Which of the crystals that contain zinc has the band gap we want

Among 13 crystals that contain zinc, I searched for one with a band gap of 3.9 eV, within 0.2 eV. The calculations used PBEsol in CP2K, one candidate per run. I took structures that had already been relaxed with r2SCAN. Each candidate's mean atomic mass is already available. I list them below.

```
candidate    structure  mean atomic mass (u)
ZrZnN2            P3m1                 46.15
ZnAg2O4         I4_1/a                 49.30
Zn3Te2S         Cmc2_1                 80.57
LiZnAuSn         F-43m                 97.00
CaZn2N2           P2/m                 39.77
Na4ZnHg3As4      I-42m                 88.23
Zn2CdS3         Cmc2_1                 56.56
MgZn4S5          I-4m2                 44.61
CaZnC2O6           R-3                 22.55
ZnSiO3             R-3                 28.29
Zn2CdSe3        Cmc2_1                 80.01
Hf4ZnCdO10        Amm2                 65.73
ZnIn2SnN4           Pm                 58.72
```

Earlier results for crystals that contain zinc show that those with a higher mean atomic mass mostly have a smaller band gap. I used that to choose among the candidates.

I started with Hf4ZnCdO10, which gives 3.6 eV.

The value is too low. Next came ZnIn2SnN4, with a lower mean atomic mass of 58.72 u. That gives 0.0 eV.

ZnIn2SnN4 took the result further from the target. That shows the mean atomic mass is only a rough guide. Since the result is below the target, a crystal with a lower mean atomic mass is chosen next. This is CaZnC2O6, whose mean atomic mass is 22.55 u, and it gives 4.0 eV.

That settles it, after three runs in total.